The question here is which strain along [001] under uniaxial stress brings the band gap of HfO2 (P4_2/nmc) to 6.04 eV, with a tolerance of 0.01 eV. The runs were done with G0W0@PBE in VASP. The crystal structures were relaxed beforehand with PBEsol. The set of possible settings is limited to -1, 0, +1 and +2 %.

Our first run is at 0 %. It yields 6.09 eV. Too high so far, and with one point the direction is unknown. The run at +2 % gives 6.11 eV. This step went in the wrong direction, so the next run is at −1 %, on the other side. The result is 6.03 eV. This is within the tolerance, so the search ends here. Between the runs, exactly 6.04 eV is reached at about −0.83 %, by interpolation.